This section asks which biaxial strain in the (001) plane gives Zn4HgTeSe4 (Imm2) a volume per atom of 25.571 Å³, within 0.050 Å³, and answers it with PBE calculations in VASP. Calculations can be done at -2.4, -1.2, 0, +1.2 and +2.4 % and at no other setting.

The search begins at 0 %, with a result of 26.096 Å³.

It is known that stretching a crystal usually gives it more volume. With the current value too high, the search continues at -2.4 %, which yields 25.551 Å³.

This agrees with 25.571 Å³ to within the tolerance, and the search is complete.